### Finding the share of As replaced by P at which Al5GaAs6 (C2/m) reaches a chosen formation energy

At what share of As replaced by P does the formation energy of Al5GaAs6 (C2/m) come to −0.288 eV/atom, within 0.006 eV/atom? Calculations with PBE in the unnamed code will settle this. It is worth stating the constraint explicitly: the only settings available for runs are 0, 16.7, 66.7, 83.3 and 100 %.

Starting at 0 %, we find −0.196 eV/atom. With the first run at one end of the range and its value too high, there is only one direction left to search. 16.7 % comes next and yields −0.214 eV/atom. A straight line through the last two runs reaches the target at about 85 %. The nearest available setting is 83.3 %, and it gives −0.287 eV/atom. With this the target of −0.288 eV/atom is reached within the tolerance, and the search ends after three runs.